**Finding the right biaxial strain in the (0001) plane for a chosen minimum direct gap in Se (P3_121)**

The goal is a minimum direct gap of 0.72 eV for Se (P3_121), give or take 0.02 eV. The question is what biaxial strain in the (0001) plane gets there. We use PBEsol calculations in SIESTA 5.4.2 to find out. The crystal structures were relaxed beforehand with a different method, PBE+D3(BJ). Runs were possible at a fixed set of settings only. These were -1.5, 0, +1.5 and +3 %.

A first calculation at 0 % gives 0.43 eV. That is too low. One run does not show which way to go, so we try +3 %. It gives 0.73 eV. The target is reached, and the search ends after two runs.